# Finding the biaxial strain in the (001) plane that gives Ir (fcc) the right product of resistivity and mean free path

At what biaxial strain in the (001) plane does Ir (fcc) arrive at a product of resistivity and mean free path of 3.710 ×10⁻¹⁶ Ω m², give or take 0.002 ×10⁻¹⁶ Ω m²? The search below answers this with PBE calculations in Elk 10.4.9. The geometry of each crystal came from an earlier relaxation with PBEsol, a method other than the one used for the values here. Runs are available at -3, -1.5, 0, +1.5 and +3 % and at no other settings.

At 0 %, the opening run comes out at 3.705 ×10⁻¹⁶ Ω m².

Since the value is too low and the direction is not yet known, a second run is made at -1.5 %. It yields 3.608 ×10⁻¹⁶ Ω m².

The step took the value further from the target. Trying the other side, at +1.5 %, gives 3.709 ×10⁻¹⁶ Ω m².

The result sits close enough to the target to count as a hit, and the search finishes after three runs.